### Exercise: setting the mean nearest-neighbour distance of VRu (CsCl type) by changing the thickness of a film with (110) faces

Using r2SCAN in the unnamed code, we search for the thickness of a film with (110) faces at which the mean nearest-neighbour distance of VRu (CsCl type) equals 2.5229 Å within 0.0020 Å. Keep in mind that runs exist for 4.2, 8.4, 12.6 and 16.8 Å only.

At 8.4 Å, the first calculation gives 2.5108 Å. This value is below the target. With only one point, the direction is not yet clear, so we try 16.8 Å next and get 2.5288 Å. One of the runs at 8.4 Å and 16.8 Å is above the target and the other below, so we go to 12.6 Å in between. The result is 2.5232 Å. The result is within the tolerance, and the search is finished after three runs.